Target: a density of 4.812 g/cm³ (tolerance 0.200 g/cm³) for Si (diamond), adjusted through the share of Si replaced by Ge. Method: LDA, CP2K 2026.2. Within this data set, the setting takes the values 0, 25, 50, 75 and 100 % only.

The initial calculation at 0 % yields 2.383 g/cm³. An end setting was used first and its value is too low. Only one side is left to search, and 50 % comes next, with 4.061 g/cm³.

A straight line through the last two runs reaches the target at about 72 %. The nearest available setting is 75 %, which gives 4.818 g/cm³. The result agrees with the target of 4.812 g/cm³ within the tolerance, so no further runs were made.